Which of 9 films with (11-20) faces that contain sulfur has an ionisation energy of 5.18 eV, within 0.07 eV? We calculate the ionisation energy one candidate at a time with HSE06@PBE in GPAW 26.7.0. These calculations start from structures that had already been relaxed with PBEsol. Earlier calculations give the following values of band gap for the candidates:

| candidate | crystal structure | film | band gap (eV) |
|---|---|---|---|
| ZnGaPS(11-20) | R3m | 3.8 Å | 3.44 |
| Mg2SeS(11-20) | R-3m | 5.6 Å | 1.35 |
| ZnS(11-20) | P6_3mc | 9.5 Å | 3.78 |
| MgCdS2(11-20) | P3m1 | 8.2 Å | 3.50 |
| NaBiSeS(11-20) | R3m | 8.2 Å | 2.30 |
| CaMgS2(11-20) | R-3m | 3.8 Å | 3.57 |
| LiYS2(11-20) | R-3m | 7.7 Å | 3.32 |
| ZnHgS2(11-20) | P3m1 | 3.9 Å | 3.24 |
| Al2CS(11-20) | P3m1 | 5.2 Å | 1.63 |

Among films with (11-20) faces that contain sulfur, a larger band gap has mostly gone with a higher ionisation energy in earlier results, and this guides which candidate we try. The calculation for ZnHgS2(11-20), our first candidate, gives an ionisation energy of 6.80 eV. The last value is too high. A smaller band gap points to Mg2SeS(11-20), at 1.35 eV, which gives 5.21 eV. The result is close enough to 5.18 eV, so we have found the crystal we were after.